Using PBEsol in CP2K 2026.2, runs at several settings of thickness of a film with (100) faces are made until the band gap of Al2B3As5 (C2) lies within 0.03 eV of 0.78 eV. All structures come from an earlier relaxation with r2SCAN, a different method. At settings other than 4.1, 8.2, 12.4 and 16.5 Å, no runs are possible.

Run one is made at 16.5 Å and gives 0.94 eV.
Result of the first run: too high, at an extreme setting. That leaves the settings on one side only. Next: 12.4 Å, which gives 0.84 eV.
Not far enough yet, so the search continues past the last setting to 8.2 Å, with 0.76 eV.
Since this lies within the tolerance of the target value, no further runs are needed.